Search over share of Pb replaced by Mg for a target lattice parameter a of PbS (rock salt)

The question is which share of Pb replaced by Mg brings the lattice parameter a of PbS (rock salt) to 5.9041 Å within 0.0040 Å. It is answered by runs with PET-OMAD-S in UPET. The available settings are limited to 0, 3.7, 6.25 and 12.5 %.

The first run is at 3.7 % and gives 5.8825 Å.
The value is too low. A single run gives no direction, so the next try is at 12.5 %. The result is 5.8291 Å.
By a straight line through the last two results, the target lies at about 0.1 %. The nearest setting available is 0 %. There the result is 5.9049 Å.
This meets the target of 5.9041 Å. The search took three runs.